**Search over biaxial strain in the (001) plane for a target density of Ca3BN3 (P4/mmm)**

The task is to find the biaxial strain in the (001) plane at which the density of Ca3BN3 (P4/mmm) reaches 2.97 g/cm³, within 0.01 g/cm³. This is determined by calculations with PBEsol in Quantum ESPRESSO 7.5. Settings other than -3.6, -2.4, -1.2 and 0 % cannot be run.

Run 1 at 0 % gives 2.88 g/cm³. So far the value is too low. It is known that stretching a crystal usually lowers its density. The next setting is therefore -1.2 %, which gives 2.93 g/cm³. A linear estimate from the last two points puts the target near -2.2 %. The run at -2.4 %, the closest available setting, gives 2.97 g/cm³. This meets the target of 2.97 g/cm³ within the tolerance, and the search stops here.